Which of 13 crystals of space group Pmmn has a longitudinal speed of sound of 6.110 km/s within 0.100 km/s? Candidates are calculated one at a time with PET-OMat-S in UPET. The mean atomic mass of each candidate is already known and is listed below.

```
candidate,mean atomic mass (u)
Cu3Pb,99
InAs,95
WSiGe,95
NiPdSi2,55
ZrVN2,43
ZrHfN2,74
HfVNi4,77
HfNbN2,75
Cu3Bi,100
NiPd,83
CuAg,86
VNi3,57
VNi4Mo,64
```

Within crystals of space group Pmmn, earlier results link a higher mean atomic mass to a lower longitudinal speed of sound in most cases. The selection relies on this. The first candidate is WSiGe, with a longitudinal speed of sound of 5.830 km/s. The last value is too low. Moving to a lower mean atomic mass, the next candidate is CuAg, with 86 u. It gives 3.866 km/s. Contrary to expectation, the result for CuAg moved away from the target. This shows that the mean atomic mass does not account for everything. The search continues from here. Since the value falls short of the target, VNi3 is chosen next for its lower mean atomic mass of 57 u. Result: 6.180 km/s. This crystal meets the target of 6.110 km/s within tolerance. The search ends after three runs.